### Looking for the right density among crystals that contain silicon

Goal: find, among 16 crystals that contain silicon, a crystal with a density of 3.4 g/cm³, within 0.3 g/cm³. We run PET-OMAD-S in UPET 0.3.1 on one candidate at a time. Here's the mean atomic mass of each candidate, which we already know:

| candidate | structure | mean atomic mass (u) |
|---|---|---|
| TiTaSi | P3m1 | 85.6 |
| La2Sc2SiPb | I4mm | 100.5 |
| LaAlAu3Si | P2/m | 130.8 |
| Si2CN4 | P2_1/m | 17.7 |
| ZrSiGeN4 | Cm | 35.4 |
| NbWMoSi6 | Fmm2 | 60.1 |
| ZrPtSi | P4_222 | 104.8 |
| Si5Sn | Imm2 | 43.2 |
| NiIrSi4 | R-3m | 60.5 |
| RuSi | P4/nmm | 64.6 |
| PtSi4 | Ccce | 61.5 |
| Mo3Si | Pm-3n | 79.0 |
| Si2B13 | R-3m | 13.1 |
| Si3Ge4Pb | Pmm2 | 72.7 |
| HfWSiC | Pmmm | 100.6 |
| Cu2Si | P4/nmm | 51.7 |

In crystals that contain silicon, the trend from earlier results is that the density is mostly higher where the mean atomic mass is higher. We'll let that guide the choice.

Our first calculation is for NiIrSi4, and it gives 7.1 g/cm³. The value being too high, the search turns to Si2CN4, which has a lower mean atomic mass (17.7 u). Its calculated value is 3.3 g/cm³. That's within the tolerance of the target, so we have found our crystal.